**Search for the strain along [11-20] under uniaxial stress that gives CoRh (P-3m1) a target volume per atom**

The search concerns CoRh (P-3m1): which strain along [11-20] under uniaxial stress gives a volume per atom of 12.82 Å³, within 0.01 Å³? It is carried out with PBE in GPAW. Runs are restricted to the settings -1, -0.5, 0, +0.5 and +1 %.

At 0 %, the first result is 12.79 Å³. So far the result is too low. It is known that stretching a crystal usually gives it more volume. The next setting was therefore +1 %, which gave 12.85 Å³. A straight line through the two latest results meets the target at about +0.50 %. The setting +0.5 % is taken as nearest and gives 12.82 Å³. The target is reached within the tolerance, and the search is stopped.

The table below lists the runs described above, in the sequence in which they were performed.

```
strain (%)  volume per atom (Å³)
0                          12.79
1                          12.85
0.5                        12.82
```